### The effective hole mass of crystals of space group P3m1 that contain nitrogen: a search for a set value

Which of 9 crystals of space group P3m1 that contain nitrogen has an effective hole mass of 0.280 mₑ, within 0.020 mₑ? We calculate the effective hole mass for one candidate at a time, with PBE in Quantum ESPRESSO.

Below is the minimum direct gap of each candidate, as found in earlier calculations.

```
candidate  minimum direct gap (eV)
YGa5N6                        1.54
Al7InN8                       1.43
AlB2PN2                       1.17
InB2PN2                       0.31
AlGa4InN6                     0.80
GaB2PN2                       1.15
Al5BN6                        4.02
YAlGa4N6                      1.80
Y3Sc2InN6                     1.05
```

Earlier results for crystals of space group P3m1 that contain nitrogen show a pattern. Those with a larger minimum direct gap mostly have a larger effective hole mass. We use this to choose the next candidate.

1. The search begins with AlGa4InN6, which gives 0.560 mₑ.
2. This is too high. So we pick a crystal with a smaller minimum direct gap: InB2PN2, with 0.31 eV. It gives 0.293 mₑ.

The result is close enough to 0.280 mₑ, and the search stops here.